Calculations with PBE in VASP 6.6.1 were used to establish the share of N replaced by P at which BN (zinc blende) attained a volume per atom of 8.3 Å³, with a tolerance of 0.3 Å³. The grid of settings comprised 0, 25, 50, 75 and 100 % only.

The initial setting was 0 %, giving 6.0 Å³.

A value that was too low came from the first run, which used an extreme setting. The remaining settings all lay on one side, so 50 % was taken next, with a result of 8.8 Å³.

Because the target fell between the results for 0 % and 50 %, the search continued at 25 %, which lies between them. The result was 7.4 Å³.

The search ended without a suitable setting. The results for the neighbouring settings 25 % and 50 % bracketed the target of 8.3 Å³, yet both lay outside the tolerance. Of the two, 50 % came closest, giving 8.8 Å³, and a straight line between them reached the target at roughly 41 %.